The task was to find, by calculation with PET-OMat-S in UPET, the biaxial strain in the (001) plane at which TaAlO4 (Cmc2_1) has a density of 6.176 g/cm³ within 0.008 g/cm³. I should say that runs are possible at -1.5, -0.75, 0, +0.75 and +1.5 % and at nothing in between.

The first setting tried was 0 %, and it gave 6.146 g/cm³. Up to now the value is too low. It is known that stretching a crystal usually lowers its density. Following that, the search moves on to −1.5 %, where the result is 6.216 g/cm³. A linear estimate from the last two runs gives about −0.64 %. The next run was therefore at −0.75 %, the nearest available setting, with a result of 6.177 g/cm³. This result is close enough to 6.176 g/cm³, so no further runs are needed. The search took three runs in total.